This search asks which of 14 crystals that contain germanium reaches a density of 4.703 g/cm³, within 0.200 g/cm³. The density is computed for a single candidate at each step, with PBE in the unnamed plane-wave code.

The table below gives the known mean atomic mass of each candidate.

| candidate | structure | mean atomic mass (u) |
|---|---|---|
| Ge2SnN2 | P-6m2 | 58 |
| Ge4P | I-43m | 64 |
| WMo2Ge6 | Fmmm | 90 |
| Ge5P | I4/mmm | 66 |
| CaGeF2 | R-3m | 38 |
| Si2Ge3 | P4/mmm | 55 |
| Zr2PdSi4Ge | I-42m | 59 |
| Ge3Sb2 | R-3m | 92 |
| Co4Ge | P6/mmm | 62 |
| GaGeSb2 | P6_3/mmc | 96 |
| Os2Ge | P6/mmm | 151 |
| GeSn5 | Cmmm | 111 |
| K3Ge | P4/mmm | 47 |
| SiGe3 | I4/mmm | 61 |

Among crystals that contain germanium, a higher mean atomic mass has mostly gone with a higher density in earlier results, which helps us decide what to try.

The search begins with K3Ge, which gives 1.879 g/cm³.

Too low. We move to Ge5P, whose mean atomic mass is higher at 66 u, and get 4.715 g/cm³.

That meets the target of 4.703 g/cm³, and this crystal is the one we were after.